Finding a target mean nearest-neighbour distance among crystals that contain lead

Among 9 crystals that contain lead, we look for one that reaches a mean nearest-neighbour distance of 3.40 Å, within 0.04 Å, calculating each candidate with PBEsol in CP2K. The following table shows the mean atomic mass, known in advance for every candidate.

```
candidate,mean atomic mass (u)
HfSi2PbO8 (P3),47.5
Au2Pb (cubic Laves),200.4
Cs2SnPbI6 (P4/mmm),135.3
Cs2SnPbBr6 (P4/mmm),107.1
Cs2SnPbCl6 (P4/mmm),80.4
KBaNbPbO6 (F-43m),57.3
Sn5PbTe6 (C2/m),130.5
Sc3PbB (Pm-3m),70.6
BaPbO3 (cubic perovskite),78.5
```

The choice follows a trend from earlier results for crystals that contain lead: those with a higher mean atomic mass mostly have a larger mean nearest-neighbour distance.

For Sc3PbB, the first candidate, the calculated mean nearest-neighbour distance is 2.52 Å. The result lies below the target. We therefore turn to Cs2SnPbI6, whose mean atomic mass of 135.3 u is higher, and obtain 3.39 Å. The crystal thus fulfils the condition, and the search ends after two runs.